This search looks among 9 crystals of four elements for one whose volume per atom is 13.1 Å³ within 0.2 Å³, calculating candidates one by one with PBE in VASP 6.6.1.

The mean atomic mass is already known for every candidate and is listed in the table below.

\begin{tabular}{lrr}
\hline
candidate & structure & mean atomic mass (u) \\
\hline
Ag3Bi2AsSe6 & P-3m1 & 107.5 \\
Mg3ZnCdO5 & P2/m & 33.1 \\
BaMgTi2O6 & Amm2 & 35.3 \\
ScNbSn2O6 & Amm2 & 47.1 \\
KScHf2O6 & Amm2 & 53.7 \\
Sr2HfRuO6 & C2/m & 55.1 \\
LaGa2FePt & I-4m2 & 105.9 \\
Zr2NbNiSi4 & Pm & 55.8 \\
LiZrNbAg & Pmm2 & 74.7 \\
\hline
\end{tabular}

The choice of candidates was guided by earlier results for crystals of four elements, in which a higher mean atomic mass mostly came with a larger volume per atom. The first calculation, for ScNbSn2O6, yields 14.4 Å³. The result is above the target, so BaMgTi2O6, with a lower mean atomic mass of 35.3 u, is calculated next and gives 13.0 Å³. Since this result lies within the tolerance, the crystal is the one sought, and no further candidates were needed.